Using PBEsol in CP2K 2026.2, I calculate the Fermi velocity of one candidate at a time, looking among 11 crystals that contain germanium for a value of 3.6 ×10⁵ m/s within 0.2 ×10⁵ m/s. Before these calculations, all structures were relaxed with r2SCAN. For guidance, here is the mean atomic mass of each candidate, known beforehand.

```
candidate    structure  mean atomic mass (u)
Ta2SiGe           Immm                   116
RhGe       zinc blende                    88
LiPd2Ge        Heusler                    73
Ta2AlGe           Immm                   115
Zr2SiGe           Pmmm                    71
Ta2GeC            Immm                   112
Ti2SiGe           Pmmm                    49
CoNiSiGe          Pmm2                    55
RhGe          wurtzite                    88
Ta2SiGe           Pmmm                   116
HfTiSiGe          Cmm2                    82
```

Among crystals that contain germanium, a higher mean atomic mass has mostly gone with a higher Fermi velocity in earlier results. This guides which candidate I try next. Starting with LiPd2Ge, I obtain 7.0 ×10⁵ m/s. That is too high, so I turn to a crystal with a lower mean atomic mass: Ti2SiGe, at 49 u. It gives 3.7 ×10⁵ m/s. This crystal meets the target, which ends the search after two runs.